## A target band gap among crystals that contain tin

Below, 13 crystals that contain tin are examined one at a time until one has a band gap within 0.10 eV of 0.77 eV. Each band gap is calculated with LDA in PySCF 2.15.1. The atomic positions and cell shapes were taken from a prior relaxation with PBEsol. Before the search, we already know the mean atomic mass of each candidate, as listed below.

| candidate | mean atomic mass (u) |
|---|---|
| K2SnCl6 (P2_1/c) | 45.5 |
| SnPb4Te4Se (R3m) | 153.7 |
| LaYSn6 (Fm-3m) | 117.5 |
| Si2Ge3Sn (Imm2) | 65.5 |
| InAu4Sn (R3) | 170.2 |
| BaSrZrSnO6 (Pmmm) | 53.1 |
| Sn6TeSe2S3 (P2/m) | 91.2 |
| AgAuPdSn (P3m1) | 132.5 |
| TiNiSn (half-Heusler) | 75.1 |
| Ba2TiSnO6 (P4/mmm) | 53.7 |
| SiSn3 (P-4m2) | 96.1 |
| Sn2Pb8Te5Se5 (Cm) | 146.4 |
| Ge2SnTe3 (I4/mmm) | 107.8 |

The choice is guided by what earlier results show for crystals that contain tin: where the mean atomic mass is higher, the band gap is mostly smaller. Starting with InAu4Sn, we obtain 0.00 eV. Since the value falls short of the target, AgAuPdSn was taken next because of its lower mean atomic mass of 132.5 u. The result is 0.00 eV. Too low. Moving to a lower mean atomic mass, the search takes SiSn3, at 96.1 u, which returns 0.00 eV. The value lies below the target. The next candidate, Si2Ge3Sn, has a lower mean atomic mass of 65.5 u and yields 0.31 eV. The value lies below the target. The next candidate, K2SnCl6, has a lower mean atomic mass of 45.5 u and yields 2.58 eV. Drawing a straight line through the last two results, we expect the target near a mean atomic mass of 61.4 u. Ba2TiSnO6, with 53.7 u, is the nearest remaining candidate and gives 1.73 eV. The search ends here without a match. Judging by the results so far and the rule that guided the search, the crystal we are looking for should have a mean atomic mass between 53.7 u and 65.5 u, but none of the candidates not yet computed falls in that range. The closest result came from Si2Ge3Sn, at 0.31 eV.